The question is which biaxial strain in the (001) plane brings the minimum direct gap of CeO2 (fluorite) to 2.134 eV, within 0.007 eV. Each run uses RPBE in PySCF 2.15.1. Structures were relaxed beforehand with PBEsol. The search is limited to runs at -1, -0.5, 0, +0.5 and +1 %.

The first run, at 0 %, gives 2.243 eV. That is too high, and one run does not show which way to go. A second run at -1 % gives 2.281 eV. That step went the wrong way. Crossing to the other side, at +0.5 %, gives 2.201 eV. Going further in the same direction, to +1 %, gives 2.134 eV. That is close enough to 2.134 eV, within tolerance, so no further run is made.

Every run described, listed in order:

```
strain (%),minimum direct gap (eV)
0,2.243
-1,2.281
0.5,2.201
1,2.134
```